The question is at which biaxial strain in the (0001) plane the band gap of Zn2TeSe (R3m) comes to 0.453 eV, within 0.005 eV. The runs use PBE in CP2K 2026.2. Only the settings -3, -2, -1 and 0 % can be computed.

At 0 %, the first run gives 0.465 eV. The value from the first run is too high. That run used an extreme setting, so only one direction is left. We take -1 % next. The result is 0.451 eV. This is close enough. The search stops.